## A target density among crystals of space group P4/mmm

We search 9 crystals of space group P4/mmm for a density of 5.1 g/cm³, within 0.3 g/cm³. Candidates are calculated one by one with PET-OMat-S in UPET 0.3.1.

The table gives the known mean atomic mass of each candidate.

| candidate | mean atomic mass (u) |
|---|---|
| LuPtSn2 | 152 |
| MnCd2 | 93 |
| ZnCu | 64 |
| HfTi3Nb2N6 | 49 |
| Fe7Ni | 56 |
| Cs2AlAuI6 | 125 |
| K3TaV2O9 | 36 |
| NaCuCl2 | 39 |
| Ta2SiC | 100 |

Earlier results on crystals of space group P4/mmm show mean atomic mass and density rising together in most cases. So a higher mean atomic mass points to a higher density.

The first calculation, for MnCd2, gives a density of 6.9 g/cm³. That is too high. So we take a crystal with a lower mean atomic mass: ZnCu, at 64 u. It gives 8.3 g/cm³. With ZnCu, the value moved away from the target. So the mean atomic mass does not settle the result by itself. We keep searching. Since the value is too high, the next candidate has a lower mean atomic mass. That is K3TaV2O9, with 36 u. Its result is 5.0 g/cm³. The target was 5.1 g/cm³, and this crystal meets it. We stop after three runs.